### Setting the volume per atom of CdZnS2 (P-4m2) by biaxial strain in the (110) plane

At which biaxial strain in the (110) plane does the volume per atom of CdZnS2 (P-4m2) come to 22.889 Å³, within 0.030 Å³? Calculations with PET-OMat-S in UPET answer this. The set of permitted settings is -1.6, -0.8, 0, +0.8 and +1.6 %. Runs outside this set are not possible.

A first calculation at 0 % returns 23.030 Å³. The current value is too high. Since stretching a crystal usually gives it more volume, the next run uses -0.8 %. It gives 22.887 Å³. The target of 22.889 Å³ is met within tolerance, and the search stops here. Interpolating between the runs places the exact value of 22.889 Å³ near -0.789 %.